The mean nearest-neighbour distance of MgZn4S5 (R3m) as a function of strain along [11-20] under uniaxial stress

At which strain along [11-20] under uniaxial stress does the mean nearest-neighbour distance of MgZn4S5 (R3m) reach 2.356 Å, within 0.001 Å? We answered this with calculations using CHGNet 0.3.0 in the chgnet package. Calculations are available only at -3.6, -2.4, -1.2 and 0 %, so the answer is limited to these settings.

The search began at 0 %, where the value is 2.359 Å.

It is known that stretching a crystal usually moves its atoms apart. As the value so far is too high, the search turned to −1.2 %, where the result was 2.356 Å.

That is close enough to the target, 2.356 Å, and the search stops here after two runs.